We used GPAW with HSE06@PBE to work out which pressure gave HfSi2GeO8 (P3m1) a minimum direct gap of 6.088 eV, allowing 0.009 eV either way. All the crystal structures had been relaxed beforehand with r2SCAN, and those were the structures the calculations used. Only the settings 0, 1.5, 3 and 4.5 GPa are admissible for the calculations.

To begin with we ran at 1.5 GPa, and the result was 6.029 eV. Since the result was too low and one run said nothing about the direction, the next run went at 3 GPa. It came out at 6.087 eV. This result was close enough to the target of 6.088 eV, and the search ended after two runs.